**Density of ZrO2 (P4_2/nmc) as a function of biaxial strain in the (001) plane**

Calculations with PET-MAD-S 1.6 in UPET were used to find the biaxial strain in the (001) plane that brings the density of ZrO2 (P4_2/nmc) to 5.802 g/cm³ within 0.030 g/cm³. Within this data set, the setting takes the values -3, -1.5, 0, +1.5 and +3 % only.

At 0 %, the first calculation yields 6.031 g/cm³. It is known that stretching a crystal usually lowers its density. As the value so far is too high, the next run used +1.5 % and yielded 5.887 g/cm³. Drawing a straight line through the last two points places the target at about +2.4 %. The run at +3 %, the nearest available setting, gives 5.744 g/cm³. The search ends without a setting within the tolerance. The target of 5.802 g/cm³ falls between the results at +1.5 % and +3 %, which are neighbours. Of these, +3 % comes closest with 5.744 g/cm³. A linear estimate puts the target at about +2.4 %.

All runs are summarized in the table below, in the sequence in which they were carried out.

\begin{tabular}{lr}
\hline
strain (\%) & density (g/cm³) \\
\hline
0 & 6.031 \\
1.5 & 5.887 \\
3 & 5.744 \\
\hline
\end{tabular}